We next determine the pressure that gives GePbAsP (R3m) a lattice parameter a of 3.81 Å, within 0.01 Å, through a series of PET-MAD-S 1.6+D3(BJ) calculations in UPET 0.3.1. Runs are available at 0, 2, 4 and 8 GPa and at no other settings.

A first run at 0 GPa returns 3.91 Å. The value so far is too high. Since pressure usually shortens the lattice parameters, the next run moved to 2 GPa, which gave 3.85 Å. The linear estimate based on the last two runs is about 3.3 GPa. Running at 4 GPa, the nearest setting on offer, gives 3.80 Å. That result lies within the tolerance, and no further runs were needed. The search took three runs in total.